To find which of 13 crystals of three elements reaches a minimum direct gap of 3.010 eV within 0.100 eV, the minimum direct gap is calculated for one candidate after another with rSCAN in VASP. Geometries were taken from a prior relaxation with PBEsol. Known values of mean atomic mass for the candidates:

```
candidate,structure,mean atomic mass (u)
Hf3TiO8,P-43m,59
Sc4InN5,R-3m,36
Na2SO4,Fddd,20
AlBiO3,R3c,57
Al2CdS4,I-4,42
LaTaO4,P-4m2,64
ScInN2,R-3m,47
La3ReO8,Cmcm,61
BaBiO3,C2/m,79
TlBiS2,R-3m,119
SrSbBr,Fdd2,96
TaNbO5,Cm,51
Cu2ICl,P3m1,72
```

For crystals of three elements, previous results link a higher mean atomic mass to a smaller minimum direct gap in most cases, which informs the next choice.

Starting with AlBiO3 gives a minimum direct gap of 3.425 eV. Since the value is above the target, a candidate with a higher mean atomic mass follows: LaTaO4, at 64 u. Result: 2.956 eV. This crystal meets the criterion, so no further candidates are checked.